We look for the thickness of a film with (100) faces that brings the mean nearest-neighbour distance of SiO2 (rutile) to 1.766 Å, allowing a tolerance of 0.001 Å. The calculations use MACE-MPA-0 in MACE 0.3.16. Calculations are available only at 6.3, 10.5, 14.7 and 18.9 Å, so the answer has to be one of these settings.

Starting at 6.3 Å, we find 1.744 Å.

Too low at the outermost setting: the remaining candidates all lie on one side. Moving to 14.7 Å, we obtain 1.763 Å.

The step helped but was too small, so we continue to 18.9 Å and find 1.766 Å.

Since this is within the tolerance of the target value, the search is complete after three runs.